Target: a minimum direct gap of 2.79 eV for MgAlGaO4 (R3m), within 0.02 eV. The setting varied is biaxial strain in the (11-20) plane, and each run uses PBEsol in VASP. The available settings are limited to -1.2, 0, +1.2 and +2.4 %.

Starting at +2.4 % gives 2.73 eV.
Because the opening run sat at an extreme of the range and fell short, the search can move in one direction only. +1.2 % is next and yields 2.84 eV.
Between +1.2 % and +2.4 % the result crosses 2.79 eV, but no available setting gets close enough. The nearer of the two is +1.2 % (2.84 eV). A straight-line estimate places the target at about +1.7 %.